Matching a set maximum zone-centre phonon frequency without LO shift within crystals of four elements

Using r2SCAN in VASP, the maximum zone-centre phonon frequency without LO shift is calculated candidate by candidate until one of the 12 crystals of four elements comes within 20 cm⁻¹ of 415 cm⁻¹. The table below lists the mean nearest-neighbour distance of each candidate, taken from earlier calculations.

\begin{tabular}{lrr}
\hline
candidate & structure & mean nearest-neighbour distance (Å) \\
\hline
AlGaAg2O4 & P-3m1 & 1.99 \\
Ca2Sc2As2C & P-6m2 & 2.60 \\
AlInBiAs & P3m1 & 2.65 \\
SrCaAsCl & Pmmm & 2.92 \\
LaCuTeO & P4/nmm & 2.52 \\
YSc2BN4 & Pmmm & 2.09 \\
AlInCO & P6\_3mc & 1.97 \\
Sc2GaInN4 & C2/m & 2.21 \\
Ba2CdWO6 & Fm-3m & 2.17 \\
YScAl2O6 & P-3m1 & 1.92 \\
CsMg4As2P & P4/mmm & 2.78 \\
MgPb2TeSe2 & P-3m1 & 2.99 \\
\hline
\end{tabular}

Guided by earlier results for crystals of four elements, the search assumes that a larger mean nearest-neighbour distance mostly means a lower maximum zone-centre phonon frequency without LO shift. First in line is Ba2CdWO6, with a maximum zone-centre phonon frequency without LO shift of 846 cm⁻¹. That is too high, so a crystal with a larger mean nearest-neighbour distance comes next: CsMg4As2P, with 2.78 Å. It gives 326 cm⁻¹. A linear estimate from the last two results gives a mean nearest-neighbour distance of about 2.68 Å. With 2.65 Å, AlInBiAs is the closest of the remaining crystals, and it yields 279 cm⁻¹. Contrary to the rule of thumb, AlInBiAs took the value further from the target. Clearly mean nearest-neighbour distance does not decide everything, and the search continues. Since the value is below the target, a candidate with a smaller mean nearest-neighbour distance is chosen: LaCuTeO, at 2.52 Å. Its result is 411 cm⁻¹. LaCuTeO meets the target with 411 cm⁻¹, close enough to 415 cm⁻¹, after four runs.